### Matching a target effective hole mass within crystals that contain caesium

The study searches 11 crystals that contain caesium for one with an effective hole mass of 2.534 mₑ, within 0.100 mₑ. We compute the effective hole mass for one candidate after another, using PBE in CP2K 2026.2. The structures come from a prior relaxation with PBEsol. The table below lists the band gap of every candidate from earlier calculations.

| candidate | structure | band gap (eV) |
|---|---|---|
| Cs3RbI2Br2 | R-3m | 3.982 |
| CsRbO2 | Pmmm | 1.809 |
| Cs3Sb | Fm-3m | 0.967 |
| CsLiTa2O6 | Pmm2 | 2.827 |
| Cs2GePbI4Br2 | I4/mmm | 0.543 |
| Cs4SnPb3F12 | Im-3m | 2.187 |
| Cs6BrCl3O | R-3c | 2.271 |
| CsRbSn2Cl6 | P4/mmm | 0.654 |
| CsO | Immm | 1.746 |
| CsInS3 | P2_1/c | 2.054 |
| Cs2Pt3Se2S2 | Fmm2 | 1.395 |

Earlier results for crystals that contain caesium show that those with a larger band gap mostly have a larger effective hole mass. This guides the choice of candidates. The first candidate is Cs2GePbI4Br2, and its effective hole mass comes out as 0.051 mₑ. The result falls short of the target. We therefore pick Cs6BrCl3O, whose band gap is larger at 2.271 eV, and obtain 5.270 mₑ. A linear estimate from the last two results suggests a band gap of about 1.365 eV. Among those left, Cs2Pt3Se2S2 is closest with 1.395 eV. Its result is 1.094 mₑ. A linear estimate from the last two results suggests a band gap of about 1.697 eV. Among those left, CsO is nearest, at 1.746 eV. Its result is 2.256 mₑ. From a linear estimate, the target lies at a band gap of about 1.830 eV. Among the candidates left, CsRbO2 is closest with 1.809 eV, giving 2.483 mₑ. This crystal meets 2.534 mₑ, and the search concludes.